### A crystal with a chosen minimum direct gap among crystals of space group Cm

This entry searches 12 crystals of space group Cm for a minimum direct gap of 3.1 eV within 0.1 eV, calculating one candidate at a time by PBEsol in VASP. For each candidate, the table gives its volume per atom from earlier calculations.

```
candidate   volume per atom (Å³)
Al2In2As3P                 24.68
Lu2HfSiO7                  13.96
NaLiP2Se4                  21.51
La3AlO6                    14.26
Zn6Cd2SeS7                 20.95
Ga4AsP3                    20.69
ZrTiN2O                    10.83
Sc3AlIn3N7                 11.41
Mn2CuAsSe4                 22.51
Y2VInO7                    15.34
Al5As2P3                   21.41
Al3GaSb3P                  26.71
```

Earlier results for crystals of space group Cm show that those with a larger volume per atom mostly have a smaller minimum direct gap, and I use this to guide the choice.

A first calculation, for Al2In2As3P, gives a minimum direct gap of 0.8 eV.

To bring the value up I take Y2VInO7, whose volume per atom of 15.34 Å³ is smaller. It yields 3.2 eV.

This crystal meets the target of 3.1 eV, so the search ends here.